Which strain along [0001] under uniaxial stress gives ZnO (wurtzite) a minimum direct gap of 0.73 eV? A deviation of up to 0.01 eV is accepted. The minimum direct gap is calculated with PBE in FLEUR MaX-R8.1. Runs are possible only at -2, -1, 0, +1 and +2 %.

A first calculation at 0 % gives 0.75 eV.

The value is too high, and one point gives no direction. A second run at +2 % gives 0.70 eV.

The linear estimate from the last two runs is about +0.8 %. We take +1 %, the nearest available, and obtain 0.72 eV.

With 0.72 eV, the run at +1 % meets the target of 0.73 eV. In total, three runs were needed.

Here are all the runs, in the order they were done.

```
strain (%)  minimum direct gap (eV)
0                              0.75
2                              0.70
1                              0.72
```